AlAg (WC type): adjusting share of Ag replaced by Pd to reach a set lattice parameter c

Runs with PBE in VASP search for the share of Ag replaced by Pd that brings the lattice parameter c of AlAg (WC type) to 4.441 Å, within 0.003 Å. Runs are possible only at 0, 5.56, 8.33 and 12.5 %.

Starting at 12.5 % yields 4.357 Å. Already at an end of the range, the first run gave a value that is too low. That leaves settings on one side only. Next is 8.33 %, which gives 4.364 Å. The change helped but did not suffice. At 0 %, further along, the value is 4.441 Å. That is within the tolerance of the target, so the search ends.